**Strain along [1-100] under uniaxial stress and the band gap of GaIn3Te2Se2 (P3m1)**

Goal: find the strain along [1-100] under uniaxial stress at which the band gap of GaIn3Te2Se2 (P3m1) reaches 0.38 eV, within 0.01 eV. Calculations with PBE+D3(BJ) in the unnamed plane-wave code are used to answer this. Runs can be done at -4.5, -3, -1.5 and 0 % only.

First run at -1.5 %: 0.27 eV.

The value lies below the target. Since one run cannot tell which direction helps, a second is made at -3 %, with 0.34 eV.

Drawing a straight line through the two latest results puts the target at about -3.9 %, so -4.5 % is used as the nearest available setting. Result: 0.40 eV.

Search ends without a match. The target of 0.38 eV lies between the results for -4.5 % and -3 %, which are neighbouring settings, but neither is within tolerance. Closest is -4.5 % at 0.40 eV. A straight line between the two results reaches the target at about -4.0 %.